### Search among crystals that contain cadmium for a target formation energy

We require a crystal, from 14 crystals that contain cadmium, whose formation energy is −0.875 eV/atom (tolerance 0.070 eV/atom). Each candidate is calculated in turn with the unnamed code at the r2SCAN level. The following table gives the known mean atomic mass for every candidate.

```
candidate           mean atomic mass (u)
In2CdSiO6 (R-3)                     46.6
CdCu2SiSeS3 (Cm)                    55.3
Y2CdSiO6 (R-3)                      41.4
Cd2PbTe2Se (Cm)                    127.7
Cd3Te2S (P3m1)                     104.1
K2SrCdSb2 (Pmc2_1)                  87.0
Zr2CdPbS6 (Pmm2)                    69.4
MgZn2CdS4 (P3m1)                    49.5
BaCaCd4Sb4 (P2/m)                  111.4
Zn2Cd3Te3S2 (R3m)                   91.5
Cd6As3P (R-3m)                      93.0
KLuCdH6 (P3m1)                      36.9
In2CdSiO6 (P-6m2)                   46.6
Mg2Cd2Te3S (Cm)                     86.0
```

Past results for crystals that contain cadmium suggest that a higher mean atomic mass mostly means a higher formation energy, and this is used to guide the search.

BaCaCd4Sb4 was calculated first and gives −0.634 eV/atom. Being too high, this points towards a lower mean atomic mass. The candidate Cd3Te2S, with a mean atomic mass of 104.1 u, gives −0.608 eV/atom. The result for Cd3Te2S moved away from the target, contrary to the rule of thumb, so the mean atomic mass is not the only factor at work. Since the value is too high, the search moves to a lower mean atomic mass and takes Cd6As3P (93.0 u), which yields 0.006 eV/atom. The result for Cd6As3P does not follow the trend with mean atomic mass, so the mean atomic mass is clearly not all that counts. Since the value is too high, the search moves to a lower mean atomic mass and takes Zr2CdPbS6 (69.4 u), which yields −1.152 eV/atom. This is below the target, so a crystal with a higher mean atomic mass was chosen next: Mg2Cd2Te3S, whose mean atomic mass is 86.0 u. It gives −0.908 eV/atom. The result lies within tolerance of the target of −0.875 eV/atom, so the search closes with this crystal.